The question is which of 12 crystals with the fluorite structure has a lattice parameter a of 4.4835 Å, within 0.1000 Å. I calculate the lattice parameter a with PBE in SIESTA, one candidate at a time.

The mean atomic mass is known for all candidates, as listed below.

\begin{tabular}{lr}
\hline
candidate & mean atomic mass (u) \\
\hline
BaCl2 & 69.4 \\
CuSn2 & 100.3 \\
RhO2 & 45.0 \\
SrCl2 & 52.8 \\
TiH2 & 16.6 \\
RuSi2 & 52.4 \\
HfO2 & 70.2 \\
CoMo2 & 83.6 \\
HgF2 & 79.5 \\
WSi2 & 80.0 \\
BaBr2 & 99.0 \\
AuSb2 & 146.8 \\
\hline
\end{tabular}

For crystals with the fluorite structure, earlier results show the mean atomic mass and the lattice parameter a mostly rising together. I use this to pick the next candidate.

1. I start with SrCl2, which gives 7.0703 Å.
2. Since the result lies above the target, I pick TiH2, whose mean atomic mass is lower at 16.6 u. It gives 4.4277 Å.

That is within the tolerance, so this is the crystal the search was for.